**Finding the pressure that gives Fe7NiB4 (Amm2) a chosen mean nearest-neighbour distance**

The task here is to find the pressure that brings the mean nearest-neighbour distance of Fe7NiB4 (Amm2) to 2.129 Å, with a tolerance of 0.001 Å. The answer comes from calculations with PET-OMat-S using UPET. Calculations are available only at the following settings: 0, 2.5, 5 and 10 GPa.

The first run, at 0 GPa, gives 2.135 Å. The value so far is too high. Since pressure usually brings the atoms closer together, the next setting should lie on the side this indicates, so we try 2.5 GPa. It gives 2.129 Å. This lies close enough to the target, and we stop here.